Screening of crystals of space group Pm that contain germanium with respect to Debye temperature

Among 11 crystals of space group Pm that contain germanium, the one with a Debye temperature of 474.2 K, within 6.0 K, was sought. The Debye temperature was calculated for one candidate at a time at the MACE-MPA-0 level with MACE 0.3.16.

Values of the mean nearest-neighbour distance are available from earlier calculations for all candidates and are collected in the following table.

```
candidate,mean nearest-neighbour distance (Å)
HfSiGeN4,1.82
CoPt3Si2Ge2,2.41
Ni4Si3Ge,2.30
Pd4Si3Ge,2.47
NiPt7Si5Ge3,2.43
Co2Ni2Si3Ge,2.29
NiPtRu2Si3Ge,2.41
Ni3IrSiGe3,2.37
Co2NiPdSi3Ge,2.30
NiPd3Si2Ge2,2.42
Co2NiPdGe4,2.38
```

Among crystals of space group Pm that contain germanium, a larger mean nearest-neighbour distance has been found in earlier results to go mostly with a lower Debye temperature, and the selection was guided accordingly.

Initially, Pd4Si3Ge was calculated, and its Debye temperature was found to be 353.9 K. The result lay below the target. Accordingly, a candidate with a smaller mean nearest-neighbour distance was selected, namely Co2Ni2Si3Ge (2.29 Å), which gave 503.1 K. This result is too high, so a crystal with a larger mean nearest-neighbour distance was chosen next: Ni3IrSiGe3, whose mean nearest-neighbour distance is 2.37 Å. It gave 357.0 K. As the value was too low, Ni4Si3Ge was taken next because of its smaller mean nearest-neighbour distance of 2.30 Å. A value of 471.2 K was obtained. This crystal is therefore the one that was sought, and the search was ended.